**Finding the pressure that gives TiO2 (I4_1/amd) a chosen maximum zone-centre phonon frequency without LO shift**

Our task is to find the pressure at which TiO2 (I4_1/amd) has a maximum zone-centre phonon frequency without LO shift of 662.98 cm⁻¹, within 0.70 cm⁻¹. Calculations with LDA, run in CP2K, will answer it. Only the settings 0, 1.5, 3 and 4.5 GPa are open to calculation, and no values in between can be tried.

The first run, at 0 GPa, gives 649.68 cm⁻¹. Starting at an end of the range gave a value that was too low. That leaves a single direction to search in, and the next choice is 3 GPa. It yields 658.67 cm⁻¹. A straight line through the last two runs reaches the target at about 4.4 GPa. The nearest setting available is 4.5 GPa, which gives 663.37 cm⁻¹. This is within the tolerance, and the search ends here after three runs.